At which biaxial strain in the (0001) plane does the strain normal to the plane of Al3Cu2 (P-3m1) come to 0.68 %, within 0.07 %? Calculations with PBEsol in VASP answer this. Calculations can be run only at the following settings: -1.6, -0.8, +0.8 and +1.6 %.

Starting at +1.6 %, the calculation gives -0.64 %. With the result too low, the choice of the next setting follows from the fact that a crystal that is stretched in a plane usually gets thinner across it. Running -0.8 % gives 0.33 %.

Drawing a straight line through the last two results gives about -1.67 % for the target. The closest setting that can be run is -1.6 %. It gives 0.70 %. This meets the tolerance, and no further runs are needed.